Which of 11 crystals that contain copper has a Debye temperature of 285.42 K, within 4.00 K? We calculate the Debye temperature with PET-MAD-S 1.6+D3(BJ) in UPET, one candidate at a time. The following table gives, for every candidate, the volume per atom known from earlier calculations.

| candidate | structure | volume per atom (Å³) |
|---|---|---|
| Cd2Cu3AgGe2Te8 | C2 | 28.977 |
| Al4Cu4Te3SeS4 | P1 | 21.485 |
| In2Cu2SeS3 | C2 | 21.622 |
| Cu2HgSiS4 | I-42m | 18.853 |
| Ga2CuAgSe4 | I-4 | 22.933 |
| Cu2AgPSe4 | I-42m | 21.341 |
| AlCuSeS | Cc | 19.550 |
| GaCuSe2 | I-42d | 21.489 |
| Al2Cu2SeS3 | C2 | 18.782 |
| Ga3CuAsPTe2 | I2_12_12_1 | 23.899 |
| GaCd2CuS4 | I-42m | 21.459 |

The choice of the next candidate follows a trend seen in earlier results for crystals that contain copper: a larger volume per atom mostly comes with a lower Debye temperature.

We begin with Al2Cu2SeS3, which gives 357.25 K. The value lies above the target. We therefore choose Ga2CuAgSe4, with a larger volume per atom of 22.933 Å³, and obtain 226.68 K. A linear estimate from the last two results places the target near a volume per atom of 21.066 Å³. We take Cu2AgPSe4, the closest of those left at 21.341 Å³, and obtain 224.06 K. Contrary to the rule of thumb, Cu2AgPSe4 takes us further from the target. The volume per atom alone does not decide the outcome, and the search goes on. Since the result falls short of the target, the next candidate has a smaller volume per atom. We take Cu2HgSiS4 (18.853 Å³) and find 287.00 K. This crystal matches the target 285.42 K and ends the search after four runs.